We look for a crystal with a minimum direct gap of 0.31 eV, within 0.07 eV, among 9 crystals of space group P3m1 that contain selenium. Each candidate is calculated separately with SCAN, using VASP 6.6.1. The calculations start from structures that had previously been relaxed with r2SCAN.

For all candidates, the mean atomic mass is known in advance, as shown below.

| candidate | mean atomic mass (u) |
|---|---|
| Mg3Zn3Se2S4 | 46 |
| Cd3Te2Se | 112 |
| Mg3Te2Se | 68 |
| Zn2CdSe3 | 80 |
| Cd2TeSe | 108 |
| Zn3Cd3Se2S4 | 68 |
| Zn3Hg3Se2S4 | 90 |
| Zn3Te2Se | 88 |
| MgSn2Pb3Se6 | 113 |

In earlier results for crystals of space group P3m1 that contain selenium, candidates with a higher mean atomic mass have mostly had a smaller minimum direct gap. This is used here to narrow the choice.

For Mg3Te2Se, the first candidate, the result is 2.42 eV. Since the last result is too high, Cd3Te2Se is chosen next for its higher mean atomic mass of 112 u. The calculation gives 0.55 eV. The result lies above the target, so the next choice is MgSn2Pb3Se6, with a higher mean atomic mass of 113 u. This gives 0.27 eV. The result falls within the tolerance, so this crystal is the one sought, found after three runs.